Finding the biaxial strain in the (110) plane that gives Cu3SbS4 (P-43m) the density we want

You wanted to know at which biaxial strain in the (110) plane Cu3SbS4 (P-43m) has a density of 4.38 g/cm³, to within 0.01 g/cm³. I ran r2SCAN in VASP 6.6.1 at several settings to find out. Runs are possible at -3, -2, -1 and 0 % and at no setting in between.

The first run, at -1 %, gave 4.31 g/cm³. With the current value too low, and given that stretching a crystal usually lowers its density, the sensible next step was -3 %. It produced 4.46 g/cm³.

A straight line through the last two runs reaches the target at about -1.9 %. The nearest setting available is -2 %, which gave 4.38 g/cm³. With that, the target of 4.38 g/cm³ is met within the tolerance, and the search is done.

For reference, here are all of these runs in a table, in the order they were done.

| strain (%) | density (g/cm³) |
|---|---|
| -1 | 4.31 |
| -3 | 4.46 |
| -2 | 4.38 |